The pressure at which the band gap of Ge4Se3S (Pm) reaches 0.386 eV, within 0.020 eV, is sought. It is determined by calculations with LDA in GPAW with local orbitals. Prior to these calculations, all structures were relaxed using rev-vdW-DF2. Only the settings 0, 1, 2, 3 and 4 GPa can be used for runs.

The initial run is carried out at 0 GPa and gives 0.726 eV. At the outermost setting used in the first run, the value came out too high, which leaves only the settings on one side. Of these, 1 GPa is taken next and gives 0.594 eV.

A straight line through the last two runs reaches the target at about 2.6 GPa. The nearest available setting, 3 GPa, gives 0.385 eV. Accordingly, 3 GPa is the setting sought, with a value of 0.385 eV.